For Ge (P6_3/mmc), runs with PBEsol in GPAW 26.7.0 search for the thickness of a hydrogen-capped film with (10-10) faces that brings the ionisation energy to 4.272 eV, within 0.010 eV. Runs are possible only at 6.9, 10.4, 13.9 and 17.3 Å.

First run: 6.9 Å, giving 4.434 eV. Too high: that was the outcome of the first run, made at the end of the available range. With the search now confined to one side, 13.9 Å is tried next and gives 4.187 eV. The target lies between the results at 6.9 Å and 13.9 Å, so 10.4 Å is next. It gives 4.271 eV. This falls within the tolerance, so the search for 4.272 eV ends with three runs.